Of 11 crystals that contain hafnium, one is sought whose formation energy comes to −1.7120 eV/atom, within 0.1000 eV/atom. Each candidate is calculated in turn with PBEsol in ABINIT. The mean atomic mass of each candidate is already known:

\begin{tabular}{lrr}
\hline
candidate & structure & mean atomic mass (u) \\
\hline
Ba2ZrHfO6 & P4/mmm & 64.04 \\
HfNbN2 & P-6m2 & 74.85 \\
Hf4O & Pm-3m & 145.99 \\
Sc2HfN3 & Immm & 51.74 \\
HfSi2GeO8 & Imm2 & 36.27 \\
HfH2 & I4/mmm & 60.17 \\
HfO2 & C2/m & 70.16 \\
HfWN2 & P-6m2 & 97.59 \\
Hf3AlC & Pm-3m & 114.89 \\
HfTiO4 & C2 & 48.39 \\
HfTiO4 & I-4m2 & 48.39 \\
\hline
\end{tabular}

Among crystals that contain hafnium, a higher mean atomic mass has mostly gone with a higher formation energy in earlier results, and the search uses this as a guide.

The search starts with HfH2, which gives −0.5829 eV/atom. Too high, so the search moves to a lower mean atomic mass. The choice is HfSi2GeO8, with 36.27 u, which gives −2.5973 eV/atom. Since the value lies below the target, Sc2HfN3 is chosen next for its higher mean atomic mass of 51.74 u. It yields −2.1516 eV/atom. No untried candidate has a mean atomic mass between 51.74 u and 60.17 u, the range in which the results and the search rule place the wanted crystal. The search therefore stops without a find. Of the crystals computed, Sc2HfN3 came closest, at −2.1516 eV/atom.